This section finds the biaxial strain in the (0001) plane at which the mean nearest-neighbour distance of Ti4Al2CN (P-3m1) comes to 2.2607 Å, within 0.0005 Å, using calculations with PBEsol in VASP. Calculations are available only at -1.5, -1, -0.5 and 0 %.

Starting at -1.5 %, the result is 2.2538 Å.

The value found up to this point is too low. Stretching a crystal usually moves its atoms apart, so the search moves to -1 %, where the result is 2.2574 Å.

A linear estimate from the two latest runs gives about -0.54 %. Running at -0.5 %, the closest available setting, yields 2.2610 Å.

The target is reached within the tolerance, and the search finishes here.